**Finding the right band gap among crystals of three elements**

This section looks for a crystal among 11 crystals of three elements whose band gap is 3.1 eV, give or take 0.1 eV. Candidates are calculated one by one with G0W0@PBEsol in VASP. The geometries were taken from an earlier relaxation carried out with rev-vdW-DF2. Each candidate's mean atomic mass is known in advance, as the following table shows.

| candidate | mean atomic mass (u) |
|---|---|
| Sc2Pb2Se5 (P-3m1) | 99.9 |
| AlBN2 (P3m1) | 16.5 |
| LiPO3 (R3m) | 17.2 |
| Ga2PI (R3m) | 74.3 |
| ScBN2 (P3m1) | 20.9 |
| W3MoSe8 (Pmm2) | 106.6 |
| CdSnO2 (Cm) | 65.8 |
| Mo2Te3Se (P3m1) | 108.9 |
| Ge2As2Te5 (P-3m1) | 103.7 |
| BaSn3O4 (Cm) | 69.7 |
| Sc2Ge2Se5 (P-3m1) | 70.0 |

Among crystals of three elements, earlier results indicate that the mean atomic mass and the band gap tend to move in opposite directions. This is used to guide the choice.

The first candidate is Sc2Ge2Se5, with a band gap of 1.1 eV.

The last result is too low, which points to a crystal with a lower mean atomic mass. For ScBN2, with 20.9 u, we get 3.2 eV.

That settles it: this is the crystal the search set out to find.